Search for a specified ionisation energy in films that contain lead

This section identifies which of 10 films that contain lead reaches an ionisation energy of 4.71 eV to within 0.07 eV. Each candidate is calculated in turn with PBEsol in the unnamed plane-wave code. For each candidate, the mean nearest-neighbour distance from earlier calculations is given below.

\begin{tabular}{lrrr}
\hline
candidate & crystal structure & film & mean nearest-neighbour distance (Å) \\
\hline
GePbSe2(110) & – & 9 Å, Ge at the surface & 2.733 \\
GeSnPb3C3(11-20) & P3m1 & 7.9 Å & 2.260 \\
Pb7Se2S5(110) & C2/m & 8.2 Å & 2.734 \\
Pb3Se2S(010) & Immm & 6.0 Å & 2.755 \\
CdPbSeS(11-20) & R3m & 4.2 Å & 2.568 \\
CuPbAsO4(001) & P-1 & 15.0 Å & 1.827 \\
BaCu2PbO3(100) & – & 13 Å, Pb at the surface & 1.964 \\
SrPbF4(110) & – & 8 Å, Pb at the surface & 2.396 \\
SnPb3O6(11-20) & R-3 & 8.9 Å & 2.106 \\
Pb3TeSeS(11-20) & P3m1 & 6.5 Å & 2.767 \\
\hline
\end{tabular}

Earlier results for films that contain lead link a larger mean nearest-neighbour distance to a lower ionisation energy in most cases, and the candidates are chosen accordingly.

The first candidate is CuPbAsO4(001), with a calculated ionisation energy of 6.50 eV.

The value is too high. We therefore turn to GePbSe2(110), whose mean nearest-neighbour distance is larger at 2.733 Å, and obtain 5.20 eV.

To lower the result, we select Pb3TeSeS(11-20), with a larger mean nearest-neighbour distance of 2.767 Å. Its value is 4.56 eV.

This is below the target, so a crystal with a smaller mean nearest-neighbour distance is next: Pb7Se2S5(110), with 2.734 Å. It gives 4.73 eV.

The search is thus complete after four runs, with this crystal as the result.